Screening crystals of space group P6_3mc for a chosen density

This part of the report searches 12 crystals of space group P6_3mc for one with a density of 5.165 g/cm³, within 0.200 g/cm³, and the density of each candidate is calculated in turn with MACE-MPA-0 in MACE. Each candidate is listed below together with its mean atomic mass, which was known in advance.

| candidate | mean atomic mass (u) |
|---|---|
| SiSnC2 | 43 |
| CdHOF | 37 |
| Ca2GeO4 | 31 |
| La7Pt3 | 156 |
| HfNbAlC | 78 |
| VAlC2 | 25 |
| AlGa2P3 | 43 |
| Zn3HgS4 | 66 |
| Cd2HgS3 | 87 |
| YAuSn | 135 |
| SmCuSn | 111 |
| Ti2TaSiC2 | 55 |

The choice of candidates was guided by earlier results for crystals of space group P6_3mc, which show that those with a higher mean atomic mass mostly have a higher density as well.

1. Starting with HfNbAlC, the density comes out as 8.166 g/cm³.
2. Since the result is too high, I chose a crystal with a lower mean atomic mass next, namely VAlC2 (25 u), and it gives 3.592 g/cm³.
3. Because the last result is too low, Ti2TaSiC2 was taken next, as its mean atomic mass of 55 u is higher, and the calculation gives 7.458 g/cm³.
4. A linear estimate from the last two results places the target near a mean atomic mass of 37 u. Among the candidates left, CdHOF is closest at 37 u, and its result is 4.624 g/cm³.
5. This is too low, so the next candidate should have a higher mean atomic mass: SiSnC2, with a mean atomic mass of 43 u, which gives 5.232 g/cm³.

This meets the target of 5.165 g/cm³ within the tolerance, so the search ends with this crystal after five runs.